The goal is the biaxial strain in the (001) plane at which SiGe2C (P-4m2) has a volume per atom of 16.5 Å³, to within 0.1 Å³. Runs use PET-OMat-S in UPET 0.3.1. The calculations can be run at -3, -1.5, 0, +1.5 and +3 % and at no other settings.

We start at 0 % and obtain 16.8 Å³.

Stretching a crystal usually gives it more volume. With the value so far too high, the search continues at −1.5 %, which yields 16.5 Å³. With this result inside the tolerance, the search is complete.